**Finding the biaxial strain in the (001) plane that gives TiCu (P4/nmm) a desired density**

Calculations with PBEsol in VASP are used to determine the biaxial strain in the (001) plane at which TiCu (P4/nmm) reaches a density of 6.56 g/cm³, allowing a deviation of 0.01 g/cm³. Calculations are available only at 0, +1, +2 and +3 %, so the answer can be given only in terms of these settings.

The first run, at 0 %, gives 6.69 g/cm³.

It is established that stretching a crystal usually lowers its density. As the value found up to this point is too high, the search continued at +2 %, where the calculation gave 6.57 g/cm³. With this value inside the tolerance, the search is complete, having taken two runs in total.